The question is at which biaxial strain in the (0001) plane the minimum direct gap of SrGaSiH (P3m1) reaches 0.926 eV, within 0.030 eV. Calculations with PBE in VASP answer it. The crystal structures were relaxed with PBEsol before these calculations. Runs are available only at 0, +1.2, +2.4 and +3.6 %.

Run one is at +2.4 % and gives 0.694 eV.
This is too low. One run does not show which way to go, so a second run is made at +1.2 %. It gives 0.926 eV.
This is within the tolerance of the target, so the search stops.